### Mean nearest-neighbour distance of GaIn5As2P4 (P1) as a function of strain along [010] under uniaxial stress

At which strain along [010] under uniaxial stress does the mean nearest-neighbour distance of GaIn5As2P4 (P1) reach 2.4844 Å, within 0.0007 Å? This is determined by calculations with MACE-MPA-0+D3(BJ) in MACE. No settings other than -3, -2, -1 and 0 % were considered in the calculations.

A first run is made at 0 %. It gives 2.4939 Å. The next run used -1 %, which gave 2.4901 Å. This setting was chosen on the side indicated by physics, since stretching a crystal usually moves its atoms apart and the preceding value was too high. Continuing in the same direction, a run at -2 % is made, as the last step fell short. It yields 2.4863 Å. The last step did not go far enough, although in the right direction. The next run is made at -3 %, yielding 2.4827 Å. Although 2.4844 Å is bracketed by the results for -3 % and -2 %, which are neighbouring settings, neither result is close enough to it. No finer setting is available. The best result is 2.4827 Å, for -3 %, and linear interpolation puts the target at about -2.5 %.

For reference, all runs are collected below in the order in which they were performed.

| strain (%) | mean nearest-neighbour distance (Å) |
|---|---|
| 0 | 2.4939 |
| -1 | 2.4901 |
| -2 | 2.4863 |
| -3 | 2.4827 |